## Sr2NbRuO6 (P4/mmm): finding the biaxial strain in the (001) plane that gives the wanted density

For Sr2NbRuO6 (P4/mmm), which biaxial strain in the (001) plane gives a density of 6.11 g/cm³? A result within 0.02 g/cm³ counts. We find out with PBE in VASP. Only a fixed set of settings can be run: -4.5, -3, -1.5 and 0 %.

Our first setting is 0 %. It gives 5.96 g/cm³.

The last value was too low. Since stretching a crystal usually lowers its density, the right move is toward -3 %. The result there is 6.24 g/cm³.

From the last two runs, a linear estimate puts the target at about -1.6 %. We take -1.5 %, the closest available. It gives 6.10 g/cm³.

That is within the tolerance, so the search stops here.

For reference, the table collects every run described so far. They appear in the order they were made.

```
strain (%)  density (g/cm³)
0                      5.96
-3                     6.24
-1.5                   6.10
```